Search for the share of Si replaced by In that gives ZrHfTi2Si4 (Pm) a target distance to the site's neighbours

The search concerns ZrHfTi2Si4 (Pm): which share of Si replaced by In gives a distance to the site's neighbours of 2.778 Å, within 0.009 Å? It is carried out with PBE in VASP 6.6.1. No settings other than 0, 6.25, 12.5 and 25 % are available for runs.

A first run at 0 % gives 2.647 Å. The result from the first run, made at one end of the settings, is too low. The search is thus confined to one side, and 12.5 % follows. The value obtained is 2.805 Å. A run at 6.25 % follows, between 0 % and 12.5 %, whose results enclose the target. It gives 2.779 Å. With this, the target of 2.778 Å is matched within the tolerance. The search ends here.